# Finding a crystal with a specified electron affinity among films that contain gallium

We screen 10 films that contain gallium for an electron affinity of 4.4 eV, with a tolerance of 0.1 eV. Each calculation uses HSE06 in VASP and treats a single candidate. Structural relaxation preceded these calculations and used LDA. The table gives the band gap of the candidates, taken from earlier calculations.

```
candidate	crystal structure	film	band gap (eV)
AlGaSbAs(11-20)	P3m1	8.3 Å	1.63
GaAs(110)	Pa-3	12.2 Å	0.76
Ga4BiSbP2(11-20)	–	8 Å, Bi at the surface	1.41
Ga4SbAsP2(11-20)	–	8 Å, As at the surface	1.59
Al3GaAsP3(11-20)	R3m	9.7 Å	1.56
GaSb(110)	zinc blende	6.4 Å	0.29
AlGaPN(11-20)	P3m1	8.6 Å	2.08
GaAlAs2(11-20)	R3m	6.0 Å	0.80
GaInSb2(100)	Pmn2_1	4.4 Å	1.90
GaInAsP(11-20)	R3m	4.0 Å	2.40
```

Among films that contain gallium, those with a larger band gap mostly have a smaller electron affinity, according to earlier results. The search uses this trend.

1. Our first candidate, GaInSb2(100), yields 3.5 eV.
2. The result is too low. We therefore pick a crystal with a smaller band gap: GaAlAs2(11-20), at 0.80 eV. It gives 4.8 eV.
3. Since the value is above the target, we try Al3GaAsP3(11-20), with a larger band gap of 1.56 eV. This gives 4.4 eV.

With this result inside the tolerance, the search identifies this crystal and stops.